# The lattice parameter c of Al2SbP (P4/mmm) as a function of pressure

For Al2SbP (P4/mmm), which pressure brings the lattice parameter c to 5.258 Å, give or take 0.005 Å? We find out by running r2SCAN+D3(BJ) in VASP. In this set of calculations, runs are possible at 0, 1.5, 3 and 6 GPa and nowhere in between.

A first run at 0 GPa comes out at 5.356 Å. We are too high at the moment. Recall that pressure usually shortens the lattice parameters. Following that, we try 1.5 GPa next, which gives 5.329 Å. A linear estimate from the last two points puts the target near 5.4 GPa, so we run at 6 GPa, the closest setting, and get 5.259 Å. This is within the tolerance, and no further runs are needed.